Which of 8 crystals that contain potassium has a minimum direct gap of 2.761 eV, within 0.200 eV? Candidates are run in turn with optB86b-vdW in VASP 6.6.1. Starting point: mean nearest-neighbour distance per candidate, from earlier calculations.

<table>
<tr><th>candidate</th><th>structure</th><th>mean nearest-neighbour distance (Å)</th></tr>
<tr><td>KNbO3</td><td>R-3</td><td>2.059</td></tr>
<tr><td>KNbO3</td><td>R3m</td><td>2.100</td></tr>
<tr><td>K4CdAsP</td><td>R3m</td><td>2.946</td></tr>
<tr><td>KBr</td><td>CsCl type</td><td>3.417</td></tr>
<tr><td>K2PdSe2</td><td>Immm</td><td>2.840</td></tr>
<tr><td>K2PdS2</td><td>Immm</td><td>2.721</td></tr>
<tr><td>KF</td><td>rock salt</td><td>2.663</td></tr>
<tr><td>K2SiF6</td><td>Fm-3m</td><td>1.969</td></tr>
</table>

Earlier results for crystals that contain potassium show that those with a larger mean nearest-neighbour distance mostly have a smaller minimum direct gap. This guides the choice of candidates.

KNbO3 (R-3) is calculated first and gives 4.008 eV. Too high. Moving to a larger mean nearest-neighbour distance, KNbO3 (R3m) (2.100 Å) is calculated and yields 2.819 eV. The value agrees with 2.761 eV within tolerance, which identifies this crystal as the one being searched for.